The aim was to find, among 9 crystals of space group Cm that contain sulfur, a crystal whose minimum direct gap equals 1.48 eV to within 0.02 eV. Each candidate was calculated in turn using PBEsol in GPAW. Structural relaxation had been performed separately, using PBE+D3(BJ), before the properties were calculated.

The mean atomic mass of every candidate is known in advance and is given in the following table.

```
candidate  mean atomic mass (u)
W4Se7S                      110
Mo4SeS7                      57
HfPtSe3S                    107
WMo2S6                       63
W2SeS3                       90
Hf3Se2S4                     91
WMo2Se3S3                    79
W3MoSe4S4                    91
WMoSeS3                      76
```

Earlier data for crystals of space group Cm that contain sulfur suggest that the mean atomic mass and the minimum direct gap vary in opposite directions: where the mean atomic mass is higher, the minimum direct gap is mostly smaller. The choice of candidates followed this pattern. The first candidate, W3MoSe4S4, gave a minimum direct gap of 1.26 eV. Since the value was too low, WMoSeS3 was calculated next, its mean atomic mass of 76 u being lower. The result was 1.48 eV. This crystal thus satisfies the target of 1.48 eV and concludes the search.